The biaxial strain in the (010) plane is varied until the maximum zone-centre phonon frequency without LO shift of Mg2ZnO3 (Immm) lies within 2.0 cm⁻¹ of 532.8 cm⁻¹. The maximum zone-centre phonon frequency without LO shift is obtained with PBEsol in VASP. Only the settings -2.4, -1.6, -0.8 and 0 % are available for calculation.

The search starts at 0 %, which gives 488.4 cm⁻¹. A value that is too low at the end of the range leaves only one direction open. This was the case for the first run. The next run used -1.6 %. The calculation gave 516.9 cm⁻¹.

A straight line through the last two runs reaches the target at about -2.49 %. The nearest available setting is -2.4 %, which gives 534.1 cm⁻¹. The target is met within the tolerance. The search ends with this run.

The table below lists all runs described above in the order in which they were made.

```
strain (%)  max. phonon at Γ, no LO shift (cm⁻¹)
0                                          488.4
-1.6                                       516.9
-2.4                                       534.1
```